Question: which of 13 films that contain tellurium has an electron affinity of 3.353 eV, within 0.040 eV? The electron affinity is calculated with PBE in GPAW, one candidate at a time. Before these calculations, all structures had been relaxed with PBEsol.

The table below gives the band gap of every candidate. These values come from earlier calculations.

```
candidate          crystal structure                    film  band gap (eV)
ZnCdTe2(110)                   I-42d                   8.9 Å          1.655
LiSbTe2(11-20)                 P-3m1                   8.5 Å          0.602
Zn2Cd2TeS3(11-20)                  –  8 Å, Te at the surface          2.212
Sn2PbTe2Se(11-20)               P3m1                   6.6 Å          0.438
In2TeS(100)                   Pmn2_1                   8.4 Å          0.934
Hg2TeS(11-20)                   P3m1                   8.8 Å          0.921
GaTlTe2(101)                  I4/mcm                  10.5 Å          0.514
Sn2TeS(010)                       Cm                   4.3 Å          1.142
Zn2TeSe(11-20)                  P3m1                  10.3 Å          1.710
LiScTe2(11-20)                   R3m                   4.6 Å          1.700
MgZn2Te3(11-20)                 P3m1                   8.7 Å          2.094
Mg4TeSeS2(11-20)                P3m1                  10.5 Å          2.291
Ge2TeS(11-20)                    R3m                   4.0 Å          0.962
```

For films that contain tellurium, earlier results indicate that the electron affinity is mostly smaller where the band gap is larger. The search uses this to decide which candidate to try.

Run 1 is LiScTe2(11-20). Its electron affinity comes out as 3.776 eV. Above the target. A larger band gap is needed, so Mg4TeSeS2(11-20) comes next, with 2.291 eV. Its result is 3.362 eV. This is the one that was looked for, with the target of 3.353 eV met.